**Picking a crystal from the crystals that contain copper by its longitudinal speed of sound**

I want to find which of 10 crystals that contain copper has a longitudinal speed of sound of 5.7 km/s, within 0.1 km/s. I calculate the longitudinal speed of sound for one candidate at a time with MACE-MPA-0 in MACE.

For each candidate I already have the mean atomic mass:

```json
[
  {"candidate": "Co4NiCu3", "structure": "P2", "mean atomic mass (u)": 60.63},
  {"candidate": "ZnGaCuIr", "structure": "I-4m2", "mean atomic mass (u)": 97.72},
  {"candidate": "CuPdSn2", "structure": "P-3m1", "mean atomic mass (u)": 101.85},
  {"candidate": "In4Cu", "structure": "Ccce", "mean atomic mass (u)": 104.57},
  {"candidate": "Al3NiCuPt", "structure": "P3m1", "mean atomic mass (u)": 66.38},
  {"candidate": "Al2CoCuRu2", "structure": "Cmmm", "mean atomic mass (u)": 63.10},
  {"candidate": "CoCu3", "structure": "R-3m", "mean atomic mass (u)": 62.39},
  {"candidate": "Co3Cu3Sn2", "structure": "R-3m", "mean atomic mass (u)": 75.61},
  {"candidate": "Al7CoCu4Ir4", "structure": "Cmm2", "mean atomic mass (u)": 79.43},
  {"candidate": "ZnCuO2", "structure": "P3m1", "mean atomic mass (u)": 40.23}
]
```

From what I have seen before for crystals that contain copper, the longitudinal speed of sound tends to fall as the mean atomic mass rises. I pick candidates on that basis.

First run: Al3NiCuPt, with a longitudinal speed of sound of 5.0 km/s. To bring the value up I chose Co4NiCu3, whose mean atomic mass of 60.63 u is lower. Its result is 5.7 km/s. The result for Co4NiCu3, 5.7 km/s, is close enough to 5.7 km/s. That took two runs.